This section finds the biaxial strain in its plane that gives Sb2Te2Se (single layer) a mean nearest-neighbour distance of 2.9385 Å. The tolerance is 0.0009 Å. PBEsol calculations in GPAW 26.7.0 are used. The choice of setting is limited to -1, -0.5, 0, +0.5 and +1 %.

The search begins at -0.5 %, which gives 2.9255 Å.

The current result is too low. It is known that stretching a crystal usually moves its atoms apart. This points to 0 %, which gives 2.9301 Å.

From a straight line through the last two points, the target lies at about +0.91 %. The run at +1 % gives 2.9388 Å.

The result meets the target of 2.9385 Å within the tolerance. The search ends after three runs.